Below, the pressure is varied for CaHfAl2O6 (R32) until its lattice parameter c lies within 0.0200 Å of 12.3607 Å. The calculations were done in the chgnet package with CHGNet 0.3.0+D3(BJ). Calculations are available only at the following settings: 0, 2.5, 5, 7.5 and 10 GPa.

We start at 7.5 GPa, which gives 12.2762 Å.

The value so far is too low. Since pressure usually shortens the lattice parameters, the next run moves to 5 GPa, which gives 12.3674 Å. This is within the tolerance, so the search stops here.